### Adjusting the biaxial strain in the (001) plane to set the mean nearest-neighbour distance of PdSi (Pnma)

We sought the biaxial strain in the (001) plane at which PdSi (Pnma) had a mean nearest-neighbour distance of 2.4371 Å, within 0.0006 Å, and answered the question with PET-OMAD-S in UPET 0.3.1. Only the settings -1.5, -0.75, 0, +0.75 and +1.5 % were open to calculation.

A first run was made at 0 %. It gave 2.4355 Å. So far the result had been too low. It is known that stretching a crystal usually moves its atoms apart. The search therefore moved to +1.5 %, and this gave 2.4406 Å.

A linear estimate from the last two runs placed the target near +0.47 %. The run was made at the nearest available setting, +0.75 %, and gave 2.4384 Å. 0 % and +0.75 % were neighbouring settings, and the target of 2.4371 Å lay between their results, yet neither came within the tolerance. The closer was +0.75 %, with 2.4384 Å. A straight line between the two results reached the target at about +0.41 %.